Finding the share of F replaced by Cl that gives Cs2PtF6 (Fm-3m) a target refractive index

Which share of F replaced by Cl brings the refractive index of Cs2PtF6 (Fm-3m) to 1.558, give or take 0.010? The answer comes from r2SCAN calculations in the unnamed plane-wave code. At present, the runs are limited to 0, 16.7, 50, 83.3 and 100 %.

A first calculation at 50 % yields 1.624. At this point the value is too high. To find out which way to go, a run at 16.7 % is added, and it gives 1.551. Since this lies within the tolerance of the target, no further runs are needed. The value of 1.558 itself would fall at about 19.9 %, by interpolation between the runs.